Among 12 crystals of space group R3m, a crystal with a transverse speed of sound of 2.148 km/s within 0.050 km/s is sought. The candidates are calculated one after another with PET-MAD-S 1.6 in UPET. Earlier calculations provide the mean nearest-neighbour distance for each candidate, as summarized below.

```
candidate,mean nearest-neighbour distance (Å)
GaInSe2,2.7896
NbMoCN,2.1555
Ag4PbP10,2.3029
Si6SnPb,2.4532
MgSnAsP,2.5516
Mg4CdSe5,2.5834
NbSi4C5,1.9110
Al3GaInAs5,2.4699
AlInBiP,2.5964
Ga7Sb6As,2.6104
Ga3In2Sb4P,2.6116
Mg5Te3Se2,2.6746
```

The choice of candidates was guided by earlier results for crystals of space group R3m, according to which those with a larger mean nearest-neighbour distance mostly show a lower transverse speed of sound.

The first candidate is Ga7Sb6As, for which a transverse speed of sound of 2.372 km/s is obtained.

The value is too high, and Mg5Te3Se2, having a larger mean nearest-neighbour distance of 2.6746 Å, is therefore examined. It gives 2.042 km/s.

Linear estimation based on the previous two results points to a mean nearest-neighbour distance of about 2.6540 Å. Accordingly, Ga3In2Sb4P, with 2.6116 Å, is calculated next, giving 2.169 km/s.

This crystal meets the target within the tolerance and is thus the one being looked for.